The aim is to find which of 11 crystals that contain barium has a maximum zone-centre phonon frequency without LO shift of 225 cm⁻¹, within 20 cm⁻¹. The maximum zone-centre phonon frequency without LO shift is calculated with vdW-DF-cx in SIESTA 5.4.2, one candidate at a time. Known values of the mean atomic mass for the candidates:

```
candidate         structure  mean atomic mass (u)
BaTiO3     cubic perovskite                  46.6
BaCaHf2O6              Amm2                  63.0
BaMgGe         half-Heusler                  78.1
BaCu2S2              I4/mmm                  65.7
Ba3Mo2O7             I4/mmm                  59.7
BaSe3               P-42_1m                  93.6
BaHf2PbO6              Amm2                  79.8
Ba2Br2O                Ibam                  90.1
BaIn              CsCl type                 126.1
Ba2Cl2O                Ibam                  72.3
BaSrF4               P4/nmm                  50.2
```

In crystals that contain barium, earlier results link a higher mean atomic mass mostly to a lower maximum zone-centre phonon frequency without LO shift. This trend guides which candidate comes next. We start with BaIn, which gives 97 cm⁻¹. This is too low, so a crystal with a lower mean atomic mass is next: BaSe3, at 93.6 u. It gives 224 cm⁻¹. This is within tolerance of the target, 225 cm⁻¹, so this crystal is the one sought. The search took two runs.